Which strain along [11-20] under uniaxial stress gives Ti2Ga (P6_3/mmc) the wanted volume per atom

PBE calculations in VASP 6.6.1 are used to find the strain along [11-20] under uniaxial stress that gives Ti2Ga (P6_3/mmc) a volume per atom of 16.12 Å³. A result within 0.01 Å³ counts as a match. The choice of setting is limited to -1, 0, +1 and +2 %.

First run: 16.18 Å³ at 0 %. So far the result is too high. Since stretching a crystal usually gives it more volume, the search moves to -1 %. The value there is 16.12 Å³. The search ends here, after two runs. The result is within the tolerance.